The question considered here is which of 13 crystals that contain bismuth has a shear modulus of 38.6 GPa, within 2.0 GPa. The shear modulus is calculated for one candidate at a time with MACE-MPA-0 in MACE 0.3.16. Earlier calculations provide the mean nearest-neighbour distance for every candidate. These values are given in the following table.

| candidate | structure | mean nearest-neighbour distance (Å) |
|---|---|---|
| CeCu2BiSe2O2 | P4mm | 2.4344 |
| ZrZn4Bi2P2 | P4/mmm | 2.5718 |
| LiPb2BiO6 | R3 | 2.1987 |
| Ga6BiSbAs4 | P-4m2 | 2.5417 |
| In3BiO6 | R3 | 2.1854 |
| ThBi | Imma | 3.3440 |
| Cd2Bi2O7 | Fd-3m | 2.1814 |
| Sc2FeBiO6 | R3 | 2.0835 |
| Fe3Bi3S8 | R-3m | 2.4086 |
| Li4TaV2BiO12 | R3 | 1.9037 |
| LuBi2 | Cmce | 3.1881 |
| BiSb3Te4Se2 | Cm | 2.9161 |
| Bi2SbAs5Te6 | Pm | 2.8365 |

For crystals that contain bismuth, previous results indicate that the shear modulus is mostly lower where the mean nearest-neighbour distance is larger. The choice of the next candidate is based on this trend. ZrZn4Bi2P2 is calculated first and gives 21.0 GPa. As the result falls short of the target, the next candidate should have a smaller mean nearest-neighbour distance. Cd2Bi2O7, with 2.1814 Å, gives 52.7 GPa. On a linear estimate from the two most recent results, the target corresponds to a mean nearest-neighbour distance near 2.3550 Å. The closest remaining candidate is Fe3Bi3S8, at 2.4086 Å. Its result is 24.9 GPa. A straight line through the preceding two results points to a mean nearest-neighbour distance of about 2.2966 Å. The candidate nearest this value is LiPb2BiO6 (2.1987 Å), for which 37.6 GPa is obtained. This crystal is the one sought, and the search concludes after four runs.